# Finding the strain along [11-20] under uniaxial stress that gives Mg5Zn2O7 (R-3m) a target minimum direct gap

The task is to find the strain along [11-20] under uniaxial stress that puts the minimum direct gap of Mg5Zn2O7 (R-3m) at 2.80 eV, with a tolerance of 0.01 eV. We calculate with PBEsol, using Quantum ESPRESSO 7.5. The available settings are 0, +1.5, +3 and +4.5 %. There are no runs at any other setting.

At 0 %, the result is 3.05 eV.

We started at one end of the settings and landed too high. So the search continues on the only side left, with +3 %, giving 2.89 eV.

A linear estimate from the last two runs gives about +4.7 %. The closest available setting is +4.5 %, and it gives 2.81 eV.

That is within the tolerance, so the search stops here.